The question addressed is at which biaxial strain in the (001) plane the density of Mg4Ni3 (C2/m) comes to 4.177 g/cm³, within 0.006 g/cm³. It is answered with PBEsol calculations in VASP 6.6.1. Calculations can be carried out at -4.5, -3, -1.5 and 0 % and at no other settings.

The first run, at 0 %, gives 4.091 g/cm³. The value obtained so far is too low. Since stretching a crystal usually lowers its density, -3 % was run next, and 4.179 g/cm³ was obtained. The tolerance is met, and the search is concluded after two runs.